Which of 9 crystals that contain strontium has a maximum zone-centre phonon frequency without LO shift of 784 cm⁻¹, within 20 cm⁻¹? The maximum zone-centre phonon frequency without LO shift is calculated for one candidate at a time with SevenNet-l3i5 in SevenNet. Earlier calculations give the following volumes per atom for the candidates.

| candidate | structure | volume per atom (Å³) |
|---|---|---|
| Ba2SrTi3O9 | Cm | 13.2 |
| BaSrBrN | R3m | 27.6 |
| SrCaSn2O6 | I-42m | 13.4 |
| Sr2HfRuO6 | I4/m | 13.2 |
| BaSrZr2O6 | Amm2 | 15.1 |
| SrAg4Bi2 | R-3m | 25.2 |
| BaSrCuP2 | Cmc2_1 | 27.3 |
| SrZrTi2O6 | R32 | 11.9 |
| SrZrTi2O6 | P4/mmm | 11.7 |

Candidates are selected according to a trend among crystals that contain strontium: earlier results show that a larger volume per atom mostly goes with a lower maximum zone-centre phonon frequency without LO shift.

Calculation begins with BaSrCuP2, whose maximum zone-centre phonon frequency without LO shift is 265 cm⁻¹.

Since the value is too low, SrCaSn2O6 follows, with its smaller volume per atom of 13.4 Å³. The result is 717 cm⁻¹.

To raise the result, SrZrTi2O6 (P4/mmm), with a smaller volume per atom of 11.7 Å³, is calculated next: 780 cm⁻¹.

This crystal meets the criterion, and the search concludes after three runs.